Among 8 crystals of three elements, which one has a minimum direct gap of 1.84 eV to within 0.07 eV? I find out by calculating candidates one by one with LDA, in SIESTA 5.4.2. Before these calculations I relaxed the crystal structures with a different method, PBEsol. The table below gives the known mean atomic mass of all candidates.

```
candidate  structure  mean atomic mass (u)
SiGe5N8          I-4                  35.9
Cd2As2O7        C2/m                  44.2
AlGa2P3         P3m1                  43.2
YAlO3           Pnma                  32.8
HfGeO4          Cmmm                  52.5
ZnCdSe2         P3m1                  83.9
ZnHg2Te3          C2                 141.6
Zr3Si3N8          R3                  33.6
```

Earlier results for crystals of three elements show that those with a higher mean atomic mass mostly have a smaller minimum direct gap, and I use this to guide the choice.

1. A first calculation, for SiGe5N8, gives a minimum direct gap of 2.45 eV.
2. The value exceeds the target. Next comes HfGeO4, with a higher mean atomic mass of 52.5 u, and it gives 1.38 eV.
3. The linear estimate through the last two points is a mean atomic mass of 45.4 u. The nearest candidate still open is Cd2As2O7, with 44.2 u. The result is 1.84 eV.

This crystal meets the target of 1.84 eV, so the search ends here.